This study searches among 10 crystals that contain oxygen for one with a longitudinal speed of sound of 7.19 km/s, to within 0.08 km/s, calculating candidates one by one with PBEsol+U in SIESTA.

The mean atomic mass is already known for each candidate and is listed in the following table.

```
candidate           mean atomic mass (u)
BaSrZrTiO6 (F-43m)                  46.0
GaInCu2O4 (P-3m1)                   47.0
NiO (R-3m)                          37.3
TaSbO5 (Amm2)                       54.7
GaIn2Cu3O6 (P-3m1)                  48.8
ZnO (rock salt)                     40.7
ScIn2Cu3O6 (P-3m1)                  46.8
ZrGeO4 (I-4m2)                      38.0
SnO (rock salt)                     67.4
MgO (rock salt)                     20.2
```

Previous work on crystals that contain oxygen indicates that a higher mean atomic mass usually accompanies a lower longitudinal speed of sound. This relation helps decide which candidate to try next. The first calculation, for ScIn2Cu3O6, yields a longitudinal speed of sound of 5.57 km/s. The value is below the target. The next candidate therefore has a lower mean atomic mass: NiO (R-3m), at 37.3 u, gives 7.47 km/s. A straight line through the last two results puts the target at a mean atomic mass of about 38.7 u. Of the candidates left, ZrGeO4 (38.0 u) comes nearest, and it gave 6.91 km/s. What the results and the search rule suggest is a crystal with a mean atomic mass from 37.3 u to 38.0 u. No candidate that has not yet been tried lies in that interval. The search is therefore closed after three runs without a match, and the closest value reached was that of NiO (R-3m), at 7.47 km/s.